The target is a lattice parameter c of 16.46 Å ± 0.02 Å for MgSnN2 (R3m). The pressure is varied, and each setting is evaluated with PET-OMAD-S in UPET 0.3.1. Only the settings 0, 2.5, 5, 7.5 and 10 GPa can be used for the runs.

The first run, at 0 GPa, gave 16.79 Å. As the result is too high and pressure usually shortens the lattice parameters, the search was moved accordingly. With 2.5 GPa, 16.67 Å was obtained. A straight line through the last two runs reaches the target at about 6.9 GPa. The nearest available setting, 7.5 GPa, gave 16.46 Å. This is within the tolerance of the target, and the search was ended after three runs.